The question here is the share of In replaced by Al at which In4As3P (Amm2) attains an estimated Vickers hardness of 5.0 GPa, within 0.1 GPa, and it is answered by calculations with SevenNet-l3i5 in SevenNet. Runs could be performed at 0, 25, 50, 75 and 100 % and at no other settings.

To begin with, a run at 50 % gives 4.4 GPa.

Too low as it stands, the result leaves the direction open, so the next run is placed at 25 %. It gives 4.1 GPa.

On a straight line through the two latest results, the target falls at about 100 %, and the run at 100 %, the nearest available setting, gives 5.0 GPa.

Since this is within the tolerance of the target value, the search was complete after three runs.